GaAlAs2 (R3m): the strain along [0001] under uniaxial stress that gives a chosen band gap

The question here is the strain along [0001] under uniaxial stress at which the band gap of GaAlAs2 (R3m) comes to 1.101 eV, within 0.030 eV. It is answered by calculations with GLLB-SC in GPAW 26.7.0. The structures entering these calculations are those obtained earlier by relaxation with PBEsol. Calculations can be done at -4.5, -3, -1.5 and 0 % and at no other setting.

A first calculation at 0 % yields 1.496 eV. A value that is too high at the outermost setting leaves a single direction open. The search therefore continues with −1.5 % and obtains 1.345 eV. By a linear estimate from the last two runs, the target lies at about −3.9 %. The next run is at −4.5 %, the nearest available setting, and gives 0.870 eV. A linear estimate from the last two runs puts the target at about −3.0 %. The nearest available setting, −3 %, gives 1.121 eV. This is within the tolerance, and the search ends.